Which of 13 crystals that contain magnesium has an effective electron mass of 0.267 mₑ, within 0.010 mₑ? The effective electron mass is calculated for one candidate at a time with mTASK in VASP. Before these calculations, the structures had been relaxed with r2SCAN, which is a different method. Earlier calculations give the band gap of each candidate, as listed below.

| candidate | structure | band gap (eV) |
|---|---|---|
| Mg2TaAlO6 | Fm-3m | 5.03 |
| MgZnSe2 | R3m | 3.51 |
| CaMg2AsN | P4/mmm | 1.44 |
| Mg2HgC3N6 | C2/m | 2.11 |
| Mg3Hg2S5 | I-4m2 | 2.16 |
| Mg2AlCuS4 | I-42m | 3.58 |
| Mg3Hg2Te5 | I-4m2 | 1.53 |
| CaMg2BiN | P4/mmm | 0.87 |
| CaMg2PN | P4/mmm | 1.72 |
| Mg3Hg2Se5 | I-4m2 | 1.65 |
| Mg4SeO3 | Pm-3m | 6.05 |
| CaMgSn2O6 | R3 | 4.75 |
| CaMg2SbN | P4/mmm | 1.25 |

Earlier results for crystals that contain magnesium show that those with a larger band gap mostly have a larger effective electron mass. This rule guides the choice of the next candidate. The first candidate is Mg2AlCuS4. Its effective electron mass comes out as 0.403 mₑ. To lower the result, we choose a smaller band gap. The candidate Mg3Hg2S5 (2.16 eV) gives 0.400 mₑ. The value exceeds the target, so a crystal with a smaller band gap comes next. For CaMg2SbN, with 1.25 eV, the result is 0.170 mₑ. From the last two results, a straight line points to a band gap near 1.63 eV. Mg3Hg2Se5 is nearest among those left, with 1.65 eV, and gives 0.271 mₑ. This matches the target of 0.267 mₑ within the tolerance, so this crystal is the one we are looking for.